The task is to find the share of Ga replaced by Al that puts the lattice parameter b of Ga4As3P (Amm2) at 7.925 Å, with a tolerance of 0.002 Å. We calculate with PBEsol, using VASP 6.6.1. The available settings are 0, 12.5, 50, 87.5 and 100 %. There are no runs at any other setting.

We start at 50 %. That gives 7.945 Å.

That is too high, and one run does not tell us which way to go. So a second run at 87.5 %: it gives 7.956 Å.

Wrong direction. We go to 12.5 %, on the other side, and get 7.931 Å.

The last step helped but fell short, so 0 % next. It gives 7.925 Å.

That meets the target of 7.925 Å within the tolerance, which ends the search.